# Finding the biaxial strain in the (0001) plane that gives Al2InP3 (P3m1) a chosen density

Suppose we want the density of Al2InP3 (P3m1) to be 3.186 g/cm³, within 0.010 g/cm³. At which biaxial strain in the (0001) plane does this happen? We find out through calculations with PBE, run in SIESTA. Only -3.6, -2.4, -1.2 and 0 % are available as settings for the runs, and any answer must be chosen from among them.

To get started, we calculate at 0 % and obtain 3.159 g/cm³.

Since the result so far is too low and since stretching a crystal usually lowers its density, the sensible next step is −2.4 %. Running it gives 3.274 g/cm³.

Because the target is somewhere between the values at −2.4 % and 0 %, the next step is −1.2 %, which yields 3.216 g/cm³.

Here the search ends without a match. The settings −1.2 % and 0 % sit next to each other, and the target 3.186 g/cm³ falls between their results, but both miss it by more than the tolerance allows. The nearest is 0 %, which gives 3.159 g/cm³, and drawing a straight line between the two results suggests the target would be met at about −0.6 %.